The question here is at which pressure the minimum direct gap of RuO4 (C2/c) reaches 2.439 eV, within 0.010 eV. I answer it with calculations using r2SCAN+rVV10 in VASP 6.6.1. The setup allows runs at 0, 2, 4, 6 and 8 GPa, with no settings in between or beyond these.

Starting at 0 GPa, the calculation gives 2.650 eV. The starting point was the extreme setting, and the value it produced was too high. Because no setting lies further out, the remaining candidates are all on one side. Running 4 GPa gives 2.498 eV.

From the last two runs, a linear estimate gives 5.6 GPa. The closest setting available is 6 GPa, and it gives 2.432 eV. This lies within the tolerance of the target, so the search ends here.